We want the pressure at which MgCu3S4 (P4mm) has a change in volume per atom of -21.033 %, with a tolerance of 0.700 %. Each run is a PBE calculation in VASP. Runs can be done at 4, 8, 12 and 16 GPa, and at no other setting.

The first setting tried is 12 GPa, which gives -19.711 %.

The result is too high, and one point does not give a direction. A second run at 16 GPa gives -23.136 %. Settings 12 GPa and 16 GPa bracket the target of -21.033 %, yet both results lie outside the tolerance, and no setting exists between them. The best available result is therefore -19.711 %, obtained with 12 GPa. Drawing a straight line between the two results gives about 13.5 GPa as the point where the target would be reached.